Picking one of the crystals of 5 elements by its effective hole mass

Out of 15 crystals of 5 elements, which has an effective hole mass of 0.58 mₑ, within 0.06 mₑ? I computed candidates one after another with PBE in CP2K. The crystal structures used here were relaxed with PBEsol first. Each candidate's minimum direct gap, from earlier calculations:

```
candidate	structure	minimum direct gap (eV)
SrHfTiPbO6	Pmm2	2.875
Y3ScGa4In4N12	P3m1	1.395
Zr2HfSi2GeN8	Cm	0.883
ScAlGaInS6	R3	1.375
Mg4ZrSi2SnN8	P1	3.007
TiSiGeSnO8	Imm2	1.899
RbLiTaNbO6	R3m	2.398
ScAlGaInO6	R3	3.453
SrMgHfPbO6	Pmm2	2.040
LaYScAlO6	I-4	3.496
Al5Ga2InSb2As6	Pm	0.629
Lu4ScAl2GaO12	R3	3.808
BaTiSnPbO6	I-4	2.942
SrZrTiPbO6	Pmm2	2.828
YAl2Ga4InN8	Pm	1.522
```

Among crystals of 5 elements, those with a larger minimum direct gap have mostly had a larger effective hole mass in earlier results. That guides which candidate to try.

First candidate LaYScAlO6, result 1.11 mₑ.

Too high. A smaller minimum direct gap should help, so SrZrTiPbO6 (2.828 eV) comes next and yields 0.54 mₑ.

That is the one, so no further candidates need to be checked.